Which pressure brings the lattice parameter c of Zr2Hf2SeS7 (Cm) to 6.9150 Å, within 0.0100 Å, was established by successive PET-OMat-S+D3(BJ) calculations with UPET 0.3.1. Only the settings 0, 2, 4 and 8 GPa can be examined, as the runs are restricted to these values.

The first calculation, at 2 GPa, gives 7.1238 Å. Because pressure usually shortens the lattice parameters, a result that is too high points to the side of the range where 4 GPa lies, and the run at that setting gave 7.0451 Å. Drawing a straight line through the last two points suggests a setting of about 7.3 GPa. The calculation at 8 GPa, the nearest possible value, gives 6.9162 Å. This is close enough to the target of 6.9150 Å, and the search ended after three runs.